### AlCu (WC type): finding the right strain along [0001] under uniaxial stress for a target mean nearest-neighbour distance

What strain along [0001] under uniaxial stress puts the mean nearest-neighbour distance of AlCu (WC type) at 2.5404 Å? Within 0.0010 Å is good enough. We try settings one by one with PET-OMAD-S in UPET. We can't pick any setting we like. We can run at -2.25, -1.5, -0.75 and 0 %, and only there.

We start at −0.75 %. That gives 2.5600 Å. Our value is too high. Because stretching a crystal usually moves its atoms apart, the next step is −1.5 %. It gives 2.5490 Å.

Draw a straight line through the last two runs. It hits the target at about −2.09 %. The nearest setting we can use is −2.25 %. There we get 2.5404 Å. That is inside the tolerance. We end the search after three runs.